Which biaxial strain in the (001) plane gives YSc2GaN4 (P4/mmm) a band gap of 0.245 eV, within 0.005 eV? This is determined with PBE in FLEUR. Calculations can be run at -1.5, -0.75, 0, +0.75 and +1.5 % only.

The search starts at -0.75 %, with a result of 0.279 eV.

Too high, with no direction known from one run. A second run at +0.75 % yields 0.329 eV.

A linear estimate through the last two results gives about -1.77 %. Nearest available is -1.5 %: 0.246 eV.

That is close enough to the target, so the search stops here.